To find out at which biaxial strain in the (100) plane the strain normal to the plane of WMoSe2S2 (Cm) equals -0.262 % to within 0.030 %, a series of GFN1-xTB calculations was run in tblite. Only the settings -1, -0.5, +0.5 and +1 % were available for the runs.

The first run, at +0.5 %, gives -0.125 %.

It is known that a crystal that is stretched in a plane usually gets thinner across it. As the current value was too high, this pointed towards +1 %, and that run returned -0.254 %.

As this falls within the allowed deviation from -0.262 %, the search stopped here, having taken two runs in total.